One candidate at a time, the density is calculated with PET-MAD-S 1.6 in UPET 0.3.1 until one of 14 crystals that contain nitrogen gives 5.823 g/cm³ within 0.200 g/cm³. Listed below, the mean atomic mass of every candidate, known beforehand.

```
candidate      structure  mean atomic mass (u)
Zr2TaC2N          I4/mmm                    67
B4Sb2PN              R3m                    41
Sc2GaN3            P-3m1                    34
TiNb4C2N3            R3m                    49
Zr2TiN          P6_3/mmc                    61
Sc2Al2GaInN6        Amm2                    34
Al3InN4               Pm                    31
HfNb7C2N6           Pmm2                    59
AlCuBrN       I2_12_12_1                    46
Al2Ga2As3N           R3m                    54
MgPd3N3F3             Pm                    44
HfTiVN3             P3m1                    53
Y2Sc3N5           I4/mmm                    38
Hf2Nb3N5            R-3m                    71
```

Earlier results for crystals that contain nitrogen show that a higher mean atomic mass mostly goes with a higher density. This guides the choice of the next candidate.

Starting with Al3InN4, the density comes out as 4.506 g/cm³. Being below the target, this result points to a crystal with a higher mean atomic mass. Y2Sc3N5, whose mean atomic mass is 38 u, gives 4.971 g/cm³. A higher mean atomic mass should raise the result. Candidate MgPd3N3F3 (44 u) gives 5.667 g/cm³. That matches the target within tolerance. The search ends with this crystal.